### Lattice parameter a of GeO2 (rutile) as a function of pressure

The question here is at which pressure the lattice parameter a of GeO2 (rutile) reaches 4.4255 Å, within 0.0040 Å. We answer it with calculations using TPSS in VASP. Calculations are available only at the following settings: 0, 3, 6, 9 and 12 GPa.

The search begins with a run at 0 GPa. The result is 4.4730 Å. We know that pressure usually shortens the lattice parameters. With the value too high, the next run uses 6 GPa and gives 4.4265 Å. That is close enough to the target of 4.4255 Å, and the search ends after two runs.